This section looks for a formation energy of −1.7210 eV/atom among 13 crystals that contain zirconium, with a tolerance of 0.1000 eV/atom. Calculations use MACE-MPA-0 in MACE and are done one by one. For each candidate, the volume per atom from earlier calculations is shown in the table.

| candidate | volume per atom (Å³) |
|---|---|
| Zr2Pt2Si3Ge (Pmm2) | 16.92 |
| ZrHfGe2S8 (Immm) | 21.17 |
| ZrHfN2 (R-3m) | 11.95 |
| Zr3Hf2C5 (R-3m) | 12.97 |
| ZrHfNbN3 (P2_1/m) | 11.75 |
| ZrTi2Pb3O9 (P-3m1) | 13.49 |
| ZrHfTi2O8 (P-1) | 11.80 |
| Cs3Zr3CuAu2N6 (C222) | 21.74 |
| ZrHf2TiO2 (C2/m) | 14.92 |
| ZrPd3Si2Ge2 (Pm) | 16.75 |
| Zr3Sn3P5N3 (P-6) | 24.33 |
| Sr4ZrHfTi2O12 (I4/mmm) | 13.35 |
| Zr3Ru2WSi3 (Amm2) | 16.27 |

Earlier results for crystals that contain zirconium show that those with a larger volume per atom mostly have a higher formation energy. This guides the choice.

The search begins with ZrHfTi2O8. The calculated formation energy is −3.3625 eV/atom.

To bring the value up, a crystal with a larger volume per atom is chosen. This is Zr2Pt2Si3Ge (16.92 Å³), which gives −0.6588 eV/atom.

A straight line through the last two results puts the target at a volume per atom of about 14.91 Å³. Of those left, ZrHf2TiO2 is nearest, with 14.92 Å³. It gives −1.7697 eV/atom.

That is within the tolerance, so this crystal is the one sought. The search took three runs.